### Selecting from crystals that contain oxygen by density

Using VASP with PBEsol, the workflow calculates the density of 14 crystals that contain oxygen one by one until it finds a value of 8.0 g/cm³, within 0.2 g/cm³. The mean atomic mass of every candidate is already known and is listed in the table below.

```
candidate             structure  mean atomic mass (u)
Al3InC2O2                  P3m1                  31.5
Li3AlGa2S5O                  Cm                  30.3
LiAl4Ag3O8                   C2                  35.4
ZrHfGe2O8                 I-4m2                  45.2
VPbSeO2                  P4/mmm                  73.8
LaScAl4Bi2O12             P-42m                  45.1
Ga2CdO4                      Cc                  45.1
BaCaSn2O6                 I-42m                  51.1
ZrHf2SiO8                  Amm2                  50.4
Al2CdSiO6                 P-6m2                  29.0
NbPbO3         cubic perovskite                  69.6
IrWO5                      I4mm                  65.2
Ca3SiO                     Imma                  32.9
ScTlMo2O8                 P-3m1                  47.4
```

For crystals that contain oxygen, a higher mean atomic mass has mostly been found together with a higher density in earlier results. The search uses this to decide which candidate to calculate next.

1. The search starts with Al3InC2O2, and the calculation gives 4.2 g/cm³.
2. The result falls short of the target, so the search moves to IrWO5, whose mean atomic mass of 65.2 u is higher. It gives 6.3 g/cm³.
3. With the last result too low, VPbSeO2 is chosen next for its higher mean atomic mass of 73.8 u. Its calculation gives 7.9 g/cm³.

This crystal is therefore the one the search was looking for, and the search ends after three runs.